## On the biaxial strain in the (001) plane needed for a given mean nearest-neighbour distance in TaMo (Cmmm)

For TaMo (Cmmm), the aim is a mean nearest-neighbour distance of 2.7294 Å, within 0.0010 Å, and the biaxial strain in the (001) plane needed for it is sought through calculations with PBEsol in CP2K 2026.2. Runs could be performed at -0.8, 0, +0.8 and +1.6 % and at no other settings.

At 0 %, the first run yields 2.7355 Å.
The value exceeds the target, and with only one run the direction is unknown. A second run at +1.6 % gives 2.7224 Å.
Drawing a straight line through the last two results puts the target near +0.75 %, so the next run is at +0.8 %, the closest setting available. It gives 2.7287 Å.
Since this is within the tolerance of the target value, the search was complete after three runs.